Exercise: at which biaxial strain in the (001) plane does the volume per atom of SrSe (rock salt) reach 29.797 Å³, within 0.090 Å³? Calculations with PBEsol in GPAW 26.7.0 answer this. The search is restricted to -3.6, -2.4, -1.2 and 0 %, since no other settings can be run.

Start at −3.6 %: the result is 27.983 Å³. Because stretching a crystal usually gives it more volume, a result that is too low calls for −2.4 % next. It gives 28.588 Å³. The last two runs, joined by a straight line, meet the target at about 0.0 %. At 0 %, the nearest setting, the result is 29.809 Å³. The result meets the target 29.797 Å³ within the tolerance, so no further run is needed.

The complete sequence of runs is given in the table that follows.

| strain (%) | volume per atom (Å³) |
|---|---|
| −3.6 | 27.983 |
| −2.4 | 28.588 |
| 0 | 29.809 |